# Search over share of Si replaced by Hf for the volume per atom of Si3SnO8 (C2/m)

Target: a volume per atom of 12.203 Å³ for Si3SnO8 (C2/m), to within 0.300 Å³. Variable: share of Si replaced by Hf. Calculations: SevenNet-l3i5, SevenNet 0.13.0. Calculations are available only at 0, 33.3, 66.7 and 100 %.

Starting at 33.3 %, the value obtained is 10.151 Å³.

This is too low. The direction of the dependence is not yet known, so a second run is made at 66.7 %. It gives 11.393 Å³.

A straight line through the last two runs reaches the target at about 88 %. The nearest available setting is 100 %, which gives 12.708 Å³.

No available setting reaches 12.203 Å³ within the tolerance. The two results that enclose it come from the neighbouring settings 66.7 % and 100 %. 100 % is the closer one, with 12.708 Å³. Linear interpolation places the target at about 87 %.